### Progress report: searching crystals of space group P6_3/mmc for a given mean nearest-neighbour distance

Among 14 crystals of space group P6_3/mmc, I am looking for one with a mean nearest-neighbour distance of 2.260 Å, within 0.030 Å. I calculate the mean nearest-neighbour distance one candidate at a time with r2SCAN in the unnamed code.

The mean atomic mass of each candidate is already known and is listed below.

| candidate | mean atomic mass (u) |
|---|---|
| YTaN2 | 74 |
| BaPdS3 | 68 |
| Zr2TiN | 61 |
| GaInTe3 | 113 |
| ScZn4InO7 | 41 |
| TiCr2 | 51 |
| VRu3 | 89 |
| CoAgO2 | 50 |
| LiScTa | 78 |
| Ga2CS | 46 |
| TaMo2N3 | 69 |
| NaLiO2 | 15 |
| In3Ni | 101 |
| CaCuP | 45 |

Among crystals of space group P6_3/mmc, earlier results show that a higher mean atomic mass mostly goes with a larger mean nearest-neighbour distance. I let this guide which candidate to try.

Starting with BaPdS3, I get 2.588 Å for the mean nearest-neighbour distance. Above target, so the next candidate is ScZn4InO7, with a lower mean atomic mass of 41 u. It gives 1.982 Å. Drawing a straight line through the two latest results suggests a mean atomic mass of roughly 53 u. The closest remaining crystal is TiCr2, at 51 u, which yields 2.519 Å. A straight line through the last two results puts the target at a mean atomic mass of about 46 u. Of the remaining candidates, Ga2CS comes nearest (46 u), and it gives 2.279 Å. With this result, I have found the crystal I was looking for, after four runs.